**Reaching a chosen mean nearest-neighbour distance in PbZrO3 (cubic perovskite) by adjusting the pressure**

The target is a mean nearest-neighbour distance of 2.2616 Å (within 0.0020 Å) for PbZrO3 (cubic perovskite). Calculations with CHGNet 0.3.0 in the chgnet package locate the required pressure. We considered exclusively the values 0, 4, 8 and 12 GPa.

We start at 8 GPa and obtain 2.2459 Å. Physical reasoning sets the next step: pressure usually brings the atoms closer together. As the value is too low, the search continues at 0 GPa and obtains 2.2799 Å.

Linear estimation from the last two points suggests about 4.3 GPa, so 4 GPa is run next, yielding 2.2615 Å. Agreement with the target of 2.2616 Å is within the tolerance, which concludes the search after three runs.